Target for Mg2ZnO3 (I4/mmm): a volume per atom of 9.83 Å³, within 0.02 Å³. I vary the biaxial strain in the (001) plane and calculate each setting with optB88-vdW in SIESTA 5.4.2. The settings available to me are -1.6, -0.8, 0, +0.8 and +1.6 %, and no others.

I start at 0 %, which gives 9.77 Å³.

Stretching a crystal usually gives it more volume. With the current value too low, that points me to +1.6 %, and the run there gives 9.98 Å³.

A straight line through the last two runs reaches the target at about +0.46 %. The nearest available setting is +0.8 %, which gives 9.87 Å³.

I end the search without a match. 9.83 Å³ lies between the results for 0 % and +0.8 %, which are neighbours, yet both miss by more than the tolerance. +0.8 % comes nearest with 9.87 Å³. Interpolating linearly between them, I would expect 9.83 Å³ at about +0.48 %.